We look for a crystal with a Fermi velocity of 4.425 ×10⁵ m/s, allowing 0.300 ×10⁵ m/s. There are 10 candidates, all crystals of three elements. The calculations use MVS in VASP, one candidate at a time. Before these calculations, the structures were relaxed with r2SCAN. For every candidate, the mean atomic mass is already available:

| candidate | mean atomic mass (u) |
|---|---|
| Ti2InN (R3m) | 56.14 |
| Pt2SeO (P4/mmm) | 121.28 |
| Cu2AgAu (I4/mmm) | 107.98 |
| Pt2SeS (P4/mmm) | 125.30 |
| Ti2AlN (R3m) | 34.18 |
| Pt2TeSe (P4/mmm) | 149.18 |
| Ti2SiN (R3m) | 34.46 |
| AlFeCo2 (Heusler) | 50.17 |
| Ti2GaN (R3m) | 44.87 |
| Cu2AgPt (I4/mmm) | 107.51 |

Earlier results for crystals of three elements show that a higher mean atomic mass mostly goes with a higher Fermi velocity. We use this to choose.

The first candidate is Pt2TeSe. Its Fermi velocity comes out as 11.283 ×10⁵ m/s. The result is above the target. We pick a crystal with a lower mean atomic mass. This is AlFeCo2, at 50.17 u. It gives 4.297 ×10⁵ m/s. This crystal fits. The search stops here.